Calculations with PBEsol in SIESTA are used to find which of 10 crystals that contain chromium reaches a maximum atomic spin moment of 2.20 μB, within 0.10 μB. We go through the candidates one by one.

Before we begin, it helps to see what is known. Earlier calculations give the following densities of states near the Fermi level for the candidates.

\begin{tabular}{lrr}
\hline
candidate & structure & DOS within 0.2 eV of the Fermi level (states/eV per atom) \\
\hline
CrGe & P2\_13 & 0.90 \\
Cr3Ga2Fe3 & Amm2 & 0.89 \\
Cr3GaFe3Bi & Pm & 0.85 \\
CrPtTe4 & P-3m1 & 0.30 \\
ZrCrCN & P4/mmm & 0.45 \\
Cr3MoAs4 & P2/m & 0.67 \\
CrNi3 & P-6m2 & 1.49 \\
Sr2CrGeO6 & P-3m1 & 0.48 \\
TiCrSiN & R3m & 1.00 \\
Cr3Co2O5 & R-3m & 0.94 \\
\hline
\end{tabular}

We can make use of earlier results for crystals that contain chromium. In those, the density of states near the Fermi level and the maximum atomic spin moment mostly move in opposite directions, so a higher density of states near the Fermi level points to a smaller maximum atomic spin moment.

The first candidate is CrGe, which gives 0.90 μB. That is too low, so next we pick a crystal with a lower density of states near the Fermi level: Sr2CrGeO6, at 0.48 states/eV per atom. It gives 1.80 μB. The result falls short of the target. So we look for a lower density of states near the Fermi level and take CrPtTe4, with 0.30 states/eV per atom. Its result is 3.17 μB. The last two results define a straight line. It reaches the target at a density of states near the Fermi level of roughly 0.43 states/eV per atom, so we take ZrCrCN, with 0.45 states/eV per atom. The result is 2.19 μB. That is close enough to 2.20 μB, and the search ends with this crystal.